Among 9 crystals that contain antimony, a crystal with a minimum direct gap of 4.21 eV, within 0.05 eV, is sought. Candidates are calculated one after the other with PBE+D3 in GPAW 26.7.0. The crystal structures had been relaxed with PBE before these calculations were made.

The table below lists the known mean atomic mass of each candidate.

| candidate | structure | mean atomic mass (u) |
|---|---|---|
| GeSnSb4Te8 | P1 | 121.4 |
| AlGaSbP | R3m | 62.4 |
| Na2SbH2I | Pm | 49.4 |
| Al2Ga4Sb3P3 | P-4m2 | 65.9 |
| CaMg2Sb2 | P-3m1 | 66.4 |
| InBSbP | P3m1 | 69.6 |
| Al3GaSb4 | P-43m | 79.7 |
| Ga6SbAs4P | R3 | 72.6 |
| MgSbF5 | P2_1/c | 34.4 |

Among crystals that contain antimony, a higher mean atomic mass has mostly been found together with a smaller minimum direct gap in earlier results. The choice of the next candidate is guided by this. A first calculation was made for AlGaSbP, giving 0.31 eV. Since the result was too low, MgSbF5 was chosen next for its lower mean atomic mass of 34.4 u. A value of 4.22 eV was obtained. The result matches the target, 4.21 eV, and this crystal is accepted. The search is completed after two runs.